## Search among crystals that contain chlorine for a crystal with a given density

Aim: a crystal among 13 crystals that contain chlorine with a density of 2.269 g/cm³, within 0.200 g/cm³. Method: PBE+D3(BJ) in VASP, one candidate at a time. The table lists the known mean atomic mass of each candidate.

```
candidate    structure  mean atomic mass (u)
TaGaCl8             P2                 53.43
Sb2Br5Cl          Amm2                 84.81
Zn2NCl            P3m1                 45.05
Ir2Br5Cl          Amm2                102.43
CuRuPCl           Pmm2                 57.76
InSbI3Cl3           P3                 90.45
Al2PCl          Pmn2_1                 30.10
TiBr3Cl             C2                 64.61
S3Cl2           P2_1/c                 33.42
Rb2SeBr3Cl3       R-3m                 66.22
ZrPCl             P3m1                 52.55
VInP2Cl2          Amm2                 49.77
ZrPtAs2Cl2        P2/m                 84.51
```

In earlier results for crystals that contain chlorine, the ones with a higher mean atomic mass have mostly shown a higher density. This guides which candidate I try next.

I start with Zn2NCl. Its density comes out as 4.508 g/cm³.

Since the result exceeds the target, I choose Al2PCl, with a lower mean atomic mass of 30.10 u. It yields 2.058 g/cm³.

I estimate with a straight line through the last two results that the target lies at a mean atomic mass of about 31.39 u. The nearest remaining candidate, S3Cl2 (33.42 u), gives 2.351 g/cm³.

That matches the target of 2.269 g/cm³ within the tolerance, and I stop after three runs.